**Finding a crystal with a specified longitudinal speed of sound among crystals of four elements**

The goal is a crystal with a longitudinal speed of sound of 3.48 km/s, within 0.10 km/s. The candidates are 11 crystals of four elements. We compute them one after another with SevenNet-0 in SevenNet 0.13.0. For each candidate, the volume per atom is known from previous calculations. These values are shown below.

| candidate | structure | volume per atom (Å³) |
|---|---|---|
| Ba2ZrSnO6 | P4/mmm | 15.05 |
| AlGaInN3 | P3m1 | 12.76 |
| Y3Ga2Ir2Sb2 | C2/m | 21.43 |
| Zr2Cr2SiC3 | P3m1 | 12.08 |
| TiNbRhMo | F-43m | 15.92 |
| V2MnGa2Ni3 | Pn-3m | 12.07 |
| Ba2NbAlO6 | Fm-3m | 13.17 |
| Zn2Cd2TeSe3 | P3m1 | 28.24 |
| GaInBi2O6 | P-6m2 | 14.81 |
| CuSi2SnO6 | C2/c | 13.24 |
| Mg2ZnCd3O6 | Cm | 14.49 |

Earlier results for crystals of four elements show that a larger volume per atom mostly goes with a lower longitudinal speed of sound. This trend guides the choice of candidates. Our first candidate, Ba2ZrSnO6, yields 6.36 km/s. This exceeds the target. The next candidate has a larger volume per atom. We choose Zn2Cd2TeSe3, with 28.24 Å³, which yields 3.47 km/s. This lies within the tolerance, so this crystal is the one looked for.